## Finding a crystal with a target Debye temperature among crystals that contain nickel

The question here is which of 16 crystals that contain nickel has a Debye temperature of 497.26 K, within 9.00 K. The Debye temperature was calculated with SevenNet-l3i5 in SevenNet 0.13.0, for one candidate at a time. For each candidate, the mean nearest-neighbour distance is already known from earlier calculations, as listed below.

```
candidate     structure  mean nearest-neighbour distance (Å)
Al2Ni9Ge          P-3m1                               2.5149
CoNiCu2            P4mm                               2.4862
Ni2Pt7Ir             Cm                               2.6692
Co2NiRuSi8       P4/mmm                               2.3325
Al3NiPtIr          P4mm                               2.5728
Al2Ni2Cu3Ag        Pmm2                               2.5444
Ni3Pt        Cu3Au type                               2.5805
FeCoNi2            R-3m                               2.4592
Co3Ni2Cu3          P2/m                               2.4757
Fe4Ni3             I4mm                               2.4829
Mn3Ni3Sn2          Amm2                               2.5059
MnFeNi3Pt3         P4mm                               2.5473
Al3NiIrRu          P4mm                               2.5592
NiIr             P4/mmm                               2.6020
ZrNiO3              R3c                               2.0676
Ni2SiGe          P2_1/m                               2.3209
```

The choice is guided by earlier results for crystals that contain nickel: those with a larger mean nearest-neighbour distance mostly have a lower Debye temperature.

The search begins with Al2Ni9Ge. Its Debye temperature is 457.91 K. The result falls short of the target, which points to a crystal with a smaller mean nearest-neighbour distance. For Co3Ni2Cu3, with 2.4757 Å, the value is 424.63 K. Here the rule of thumb does not hold: Co3Ni2Cu3 moves the result away from the target. Other factors besides the mean nearest-neighbour distance evidently matter, and the search continues. Since the result is too low, we moved to a smaller mean nearest-neighbour distance and calculated Co2NiRuSi8 (2.3325 Å), obtaining 316.11 K. The result for Co2NiRuSi8 moved away from the target, against the rule of thumb, so the mean nearest-neighbour distance is not all that matters here. The search continues nonetheless. Since the result is too low, we moved to a smaller mean nearest-neighbour distance and calculated ZrNiO3 (2.0676 Å), obtaining 493.24 K. This crystal satisfies the target of 497.26 K, which ends the search.